Our task is to find the share of Te replaced by Se at which BeCu2GeTe4 (I-4) has a density of 5.622 g/cm³, within 0.020 g/cm³. We shall do this by running PET-OMat-S calculations in UPET. We are limited to a fixed set of settings here, namely 0, 25, 50, 75 and 100 %, so no other values can be chosen.

The first run, at 100 %, gives 5.232 g/cm³. As the first run was made at an end of the range and fell short, there is just one direction left to explore. Trying 75 % gives 5.388 g/cm³. We are getting closer, but not yet there. Going further, to 25 %, gives 5.624 g/cm³. The result is close enough to the target value of 5.622 g/cm³, so no further runs are needed.